Question: at what pressure does the volume per atom of SiC (zinc blende) reach 10.112 Å³, within 0.020 Å³? I answered this with r2SCAN calculations in VASP. Only 0, 2, 4 and 6 GPa can be run, and nothing in between.

A first run at 0 GPa yields 10.326 Å³. Current result: too high. Pressure lowers the volume per atom, so the correction points one way, and 4 GPa is the next run. It gives 10.151 Å³. The change was in the right direction but too small. A run at 6 GPa gives 10.069 Å³. Between 4 GPa and 6 GPa there is no other available setting, and the target, 10.112 Å³, lies between their results without either one being within the tolerance. 4 GPa comes closest with 10.151 Å³. Interpolating linearly gives roughly 5.0 GPa for the target.